Selecting from crystals that contain titanium by band gap

We are given 10 crystals that contain titanium. We look for one whose band gap equals 3.106 eV to within 0.030 eV. Each candidate is calculated separately with PBE+rVV10L+U in VASP 6.6.1. Before these calculations, all structures had been relaxed with PBE. The table below gives the known mean atomic mass of every candidate.

| candidate | structure | mean atomic mass (u) |
|---|---|---|
| TiTa3O8 | P4/mmm | 60 |
| TiSnPb2O6 | P4/mmm | 68 |
| SrZrTiPbO6 | F-43m | 53 |
| ZrTiPb2O6 | P4/mmm | 65 |
| HfTiPb2O6 | P4/mmm | 74 |
| SrTiO3 | cubic perovskite | 37 |
| SrTiO3 | P6_3/mmc | 37 |
| TiZn2GeO6 | R3 | 35 |
| Ti2MnCdO6 | R3 | 36 |
| SrTiO3 | I4/mcm | 37 |

Earlier results give us a guide for crystals that contain titanium. In them, the mean atomic mass and the band gap mostly move in opposite directions. So a higher mean atomic mass points to a smaller band gap. First we take SrZrTiPbO6. Its band gap is 2.874 eV. We are below the target. We therefore move to a lower mean atomic mass. The candidate SrTiO3 (cubic perovskite) has 37 u and gives 2.348 eV. The rule of thumb fails for SrTiO3 (cubic perovskite). Its result lies further from the target. The mean atomic mass is only a rough guide, and we continue. We are below the target. We therefore move to a lower mean atomic mass. The candidate TiZn2GeO6 has 35 u and gives 3.122 eV. That is close enough to 3.106 eV. This crystal is our answer.